Solution: the share of Cd replaced by Zn needed for a given density of Cd2SeS (P-4m2)

Problem: find the share of Cd replaced by Zn for which the density of Cd2SeS (P-4m2) is 4.982 g/cm³, within 0.020 g/cm³. Method: calculations with PET-OMat-S, carried out in UPET 0.3.1. We are restricted to runs at 0, 25, 50, 75 and 100 %.

We start at 50 %. The result is 4.849 g/cm³. The value lies below the target, but from one run we cannot tell which way to move. A run at 100 % gives 4.589 g/cm³. The linear estimate from the last two runs is about 24 %. The closest setting we can use is 25 %, and there the result is 4.928 g/cm³. The direction was right, the step too short. A run at 0 %, further in the same direction, gives 4.984 g/cm³. This meets the target of 4.982 g/cm³ within the tolerance, and the search ends. The exact value of 4.982 g/cm³ would lie at about 0.9 %, by interpolation between the runs.